For Zr6FeTe2 (P-62m), the biaxial strain in the (0001) plane is changed until the strain normal to the plane is −1.6 %, within 0.3 %. All runs are done with PET-OMat-S in UPET. Only the values -3, -1.5, +1.5 and +3 % can be sampled in the calculations.

The search begins at +3 %, which gives −2.4 %.

The last value was too low. It is known that a crystal that is stretched in a plane usually gets thinner across it. This points to +1.5 % as the next setting. The run gave −1.4 %. At +1.5 %, the value is −1.4 %. This meets the target of −1.6 %. The search took two runs.